### Finding the biaxial strain in the (0001) plane that gives Ga3InSe3S (P3m1) a target volume per atom

This entry searches for the biaxial strain in the (0001) plane at which Ga3InSe3S (P3m1) has a volume per atom of 23.97 Å³, within 0.04 Å³. All runs use PBE+D3(BJ) in VASP. Runs are available only at -2.4, -1.6, -0.8 and 0 %.

First run: -1.6 %, giving 24.27 Å³. The value is too high, and stretching a crystal usually gives it more volume. So -2.4 % comes next. It gives 23.99 Å³. This is within the tolerance. The search ends.